We run CP2K 2026.2 with PBE+D3(BJ) at several values of the thickness of a film with (100) faces until the ionisation energy of GaAlN2 (P-4m2) lies within 0.02 eV of 5.28 eV. A relaxation with r2SCAN precedes these calculations and fixes the structures. We restrict the calculations to the settings 4.7, 7.9, 11 and 14.1 Å, since the setup admits no others.

Starting at 11 Å, we find 5.58 eV. This is too high, and one run does not show which way to go, so we make a second run at 7.9 Å. It gives 5.49 eV. The value moves toward the target but falls short, so we go further, to 4.7 Å, and obtain 5.28 eV. The result meets the target of 5.28 eV within the tolerance, so the search stops here.